The question here is at which biaxial strain in the (100) plane the band gap of CaHfO3 (Pnma) reaches 4.42 eV, within 0.01 eV. I answer it with calculations using LDA in VASP. For reference, the settings that can be run are 0, +0.5, +1 and +1.5 %. Values in between cannot be computed directly.

At +0.5 % the result is 4.45 eV. This is above the target. To see how the value responds, I run at 0 % as well and get 4.46 eV. The direction was wrong. On the other side, at +1.5 %, the value is 4.37 eV. Between +0.5 % and +1.5 % the value passes the target, so +1 % is next. It gives 4.42 eV. That is close enough to the target of 4.42 eV, and the search stops after four runs.

Below is the full list of these runs, in the order in which they were run.

| strain (%) | band gap (eV) |
|---|---|
| 0.5 | 4.45 |
| 0 | 4.46 |
| 1.5 | 4.37 |
| 1 | 4.42 |